Setting the biaxial strain in the (001) plane to hit a target density for NbW3CN3 (Cm)

I looked for the biaxial strain in the (001) plane at which NbW3CN3 (Cm) has a density of 14.1 g/cm³, within 0.1 g/cm³. The runs used PBE in Quantum ESPRESSO 7.5. We can only run it at -3, -1.5, 0, +1.5 and +3 %.

I started at 0 %. That gave 13.8 g/cm³. So far the value is too low. Since stretching a crystal usually lowers its density, the next setting should be -3 %. It gives 14.4 g/cm³. Drawing a straight line through the last two points gives about -1.5 %. The closest I could run was -1.5 %, which gave 14.1 g/cm³. This lies within the tolerance of the target. The search took three runs.